# Finding the share of O replaced by S at which CaO (rock salt) reaches a target lattice parameter a

Using UPET with PET-MAD-S 1.6, the search determines the share of O replaced by S at which the lattice parameter a of CaO (rock salt) equals 5.3661 Å, within a tolerance of 0.0500 Å. Runs are possible only at the following settings: 0, 25, 50, 75 and 100 %.

The initial run is made at 0 % and returns 4.7984 Å.

With the starting setting at the edge of what is available and its result below the target, the search can only proceed in one direction. It moves to 25 %, where the calculation returns 5.0927 Å.

Following a straight line through the previous two runs, the target should lie near 48 %. The nearest setting that can be used is 50 %, and it yields 5.3362 Å.

This result lies within the tolerance around the target of 5.3661 Å, so the search stops here after three runs.

Taken together, the runs described in this section are summarised below in the order in which they were made.

| share replaced (%) | a (Å) |
|---|---|
| 0 | 4.7984 |
| 25 | 5.0927 |
| 50 | 5.3362 |